The density of 10 crystals of three elements is calculated one by one with revPBE (SIESTA) until one reaches 12.634 g/cm³ within 0.200 g/cm³. Known mean atomic mass for all candidates:

| candidate | structure | mean atomic mass (u) |
|---|---|---|
| VWO4 | Cmmm | 49.8 |
| TiSiGe | F222 | 49.5 |
| ZrNbSi4 | Amm2 | 49.4 |
| InCuO2 | R-3m | 52.6 |
| TiTaC2 | P4/mmm | 63.2 |
| ZnSiP2 | Ama2 | 38.9 |
| Si3Ge4Sn | P-43m | 61.7 |
| ZrHf3O8 | P-43m | 62.9 |
| Ta4Co7Ag | C2/m | 103.7 |
| CoNi4Si10 | R-3m | 38.3 |

For crystals of three elements, earlier results give a trend: where the mean atomic mass is higher, the density is mostly higher. The choice of candidates follows this.

Start with ZrNbSi4: 5.078 g/cm³.

This is too low, so the next candidate has a higher mean atomic mass: Ta4Co7Ag, with 103.7 u. It gives 12.689 g/cm³.

This crystal fits. No further candidates checked.